This search targets an elastic constant C12 of 89 GPa, within 5 GPa, among 15 crystals of space group R-3m. Each candidate is calculated separately with PET-MAD-S 1.6 in UPET. Previous calculations provide the following values of volume per atom for the candidates:

| candidate | volume per atom (Å³) |
|---|---|
| NaN3 | 14.3 |
| Zr2HfMoF12 | 18.0 |
| HgPbTe2 | 31.7 |
| Hf2Nb3N5 | 11.2 |
| Ta3NbC4 | 11.2 |
| GaAgO2 | 12.0 |
| BaPbCl2F2 | 25.8 |
| ZnAl7 | 15.7 |
| SrPbF4 | 16.8 |
| BaMgCl2F2 | 22.3 |
| ZnSiN2 | 8.5 |
| YAl4N5 | 9.5 |
| Cs2ClF | 33.9 |
| Y4GaN5 | 13.6 |
| ZnCu6 | 11.8 |

Guided by earlier results for crystals of space group R-3m, in which the elastic constant C12 is mostly lower where the volume per atom is larger, the search proceeds accordingly. We start with Hf2Nb3N5, which gives 144 GPa. This is too high, so a crystal with a larger volume per atom follows: BaMgCl2F2, with 22.3 Å³. It gives 50 GPa. The last two results, joined by a straight line, point to a volume per atom of roughly 17.7 Å³. Zr2HfMoF12, with 18.0 Å³, is nearest among those left and returns 45 GPa. Against expectation, the value for Zr2HfMoF12 moved away from the target, showing that volume per atom is not all that counts. To raise the result, the search moves to a smaller volume per atom with GaAgO2 (12.0 Å³), which gives 90 GPa. This is the crystal sought, and the search ends after four runs.